Objective: find the biaxial strain in the (100) plane at which the mean nearest-neighbour distance of Ta2O5 (Cmmm) reaches 1.958 Å, within 0.001 Å. Method: RPBE calculations in SIESTA 5.4.2. Runs are available only at the following settings: -2, -1, 0, +1 and +2 %.

The search starts at 0 %, which gives 1.952 Å.

Status: too low. Because stretching a crystal usually moves its atoms apart, the search moves to +2 %, which yields 1.965 Å.

The last two runs, joined by a straight line, give an estimate of about +0.9 %. The next run is at +1 %, the nearest setting available, and gives 1.958 Å.

This satisfies the tolerance, so no further runs are needed. Total: three runs.